# Finding a given longitudinal speed of sound among crystals that contain indium

The question is which of 12 crystals that contain indium has a longitudinal speed of sound of 8.911 km/s, within 0.100 km/s. The longitudinal speed of sound is calculated with MACE-MPA-0+D3(BJ) in MACE, one candidate at a time.

The mean atomic mass of every candidate is already known and is listed below.

\begin{tabular}{lrr}
\hline
candidate & structure & mean atomic mass (u) \\
\hline
Al2Ga3InAs6 & C222 & 69 \\
In3Sb3Te4SeS4 & Cm & 95 \\
LiInO2 & R-3m & 38 \\
LiInSe2 & P-4m2 & 70 \\
Sc2InCu3O6 & C2/m & 41 \\
Al4GaIn5P10 & Pm & 53 \\
LuAl2InO6 & Cm & 44 \\
GaIn3P4 & Amm2 & 67 \\
AlGaIn2Se6 & P-6m2 & 80 \\
ScGa2InO6 & Cm & 40 \\
Sc2GaInO6 & P-3m1 & 37 \\
Sc5InN6 & C2/m & 35 \\
\hline
\end{tabular}

Among crystals that contain indium, a higher mean atomic mass has generally gone together with a lower longitudinal speed of sound in earlier results, which helps to decide which candidate to try.

First to be calculated is Sc2InCu3O6, which comes out at 5.998 km/s. As the result is too low, the search moves to a lower mean atomic mass and takes Sc5InN6 (35 u), which comes out at 8.887 km/s. The value is close enough to the target of 8.911 km/s, so the search ends with this crystal.